Among 11 crystals that contain selenium, I searched for one whose band gap is 0.89 eV to within 0.10 eV. Each candidate was calculated separately with PBE0 in PySCF. The crystal structures were relaxed beforehand with PBEsol.

The candidates and their known mean atomic mass are as follows.

| candidate | structure | mean atomic mass (u) |
|---|---|---|
| Cd4Te3Se | P-43m | 113.93 |
| SrSe | rock salt | 83.30 |
| ZnHg2Se3 | I-4m2 | 117.25 |
| Ge2Sn2Te3Se | Cm | 105.56 |
| Zn2TeSe | R3m | 84.33 |
| CdHgSnSe4 | I-4 | 106.80 |
| SnPb3Se4 | Pm-3m | 132.02 |
| Pb2TeSe | P3m1 | 155.24 |
| CaSe | rock salt | 59.52 |
| Pb2SeS | R-3m | 131.36 |
| TaCu3Se2S2 | Cmm2 | 74.21 |

I guide the choice by a trend seen in earlier results for crystals that contain selenium: those with a higher mean atomic mass mostly have a smaller band gap.

I started with Zn2TeSe and obtained 1.94 eV. Since the value exceeds the target, I took Ge2Sn2Te3Se, whose mean atomic mass is higher at 105.56 u. The result was 0.98 eV. This is the crystal the search was meant to find, and no further candidates need checking.